## Matching a wanted volume per atom in TaPO4 (Cmmm) by changing the strain along [010] under uniaxial stress

At what strain along [010] under uniaxial stress does TaPO4 (Cmmm) reach a volume per atom of 9.58 Å³, to within 0.01 Å³? I run PBEsol calculations in the unnamed code to answer that. The available runs cover 0, +1, +2 and +3 %, with nothing in between.

The first run, at 0 %, gives 9.44 Å³.
So far the value comes out too low. I choose +1 % next because stretching a crystal usually gives it more volume, and it gives 9.51 Å³.
From the last two runs, a linear estimate gives about +2.0 %. The nearest available setting is +2 %, and there I get 9.58 Å³.
This lies within the tolerance, so I stop the search.